This section describes how I searched 13 crystals that contain yttrium for a mean nearest-neighbour distance of 2.8165 Å (within 0.0400 Å), computing the mean nearest-neighbour distance for each candidate in turn with r2SCAN in GPAW.

I used the already known mean atomic masses of the candidates, collected in the following table.

```json
[
  {"candidate": "Y2MgO4 (I4/mmm)", "mean atomic mass (u)": 38.02},
  {"candidate": "YSc4N5 (Immm)", "mean atomic mass (u)": 33.88},
  {"candidate": "YAl2GaN4 (P-42m)", "mean atomic mass (u)": 33.58},
  {"candidate": "YAgTeS (Pmm2)", "mean atomic mass (u)": 89.11},
  {"candidate": "Y6AlGaC2 (Fm-3m)", "mean atomic mass (u)": 65.42},
  {"candidate": "Ba2YNbO6 (Fm-3m)", "mean atomic mass (u)": 55.25},
  {"candidate": "YF3 (Fm-3m)", "mean atomic mass (u)": 36.48},
  {"candidate": "YSc2InN4 (Cmmm)", "mean atomic mass (u)": 43.71},
  {"candidate": "YAu (CsCl type)", "mean atomic mass (u)": 142.94},
  {"candidate": "Y3AgAs2Te2 (P-4m2)", "mean atomic mass (u)": 97.45},
  {"candidate": "YTlSe2 (R-3m)", "mean atomic mass (u)": 112.81},
  {"candidate": "Y2SO2 (P-3m1)", "mean atomic mass (u)": 48.37},
  {"candidate": "Y3TlC (Pm-3m)", "mean atomic mass (u)": 96.62}
]
```

Among crystals that contain yttrium, a higher mean atomic mass has mostly gone with a larger mean nearest-neighbour distance in earlier results, and I chose candidates accordingly.

The first candidate is YSc2InN4, whose mean nearest-neighbour distance comes out as 2.3107 Å. Since the result falls short of the target, the next candidate has a higher mean atomic mass. I took Y3TlC (96.62 u) and obtained 2.6555 Å. A straight line through the last two results puts the target at a mean atomic mass of about 121.33 u. Of the remaining candidates, YTlSe2 comes nearest (112.81 u), and it gives 2.9876 Å. Linearly, the last two results suggest a mean atomic mass of roughly 104.47 u. The nearest remaining candidate, Y3AgAs2Te2 (97.45 u), gives 2.8093 Å. That is within the tolerance of the target, and I stopped the search at this crystal.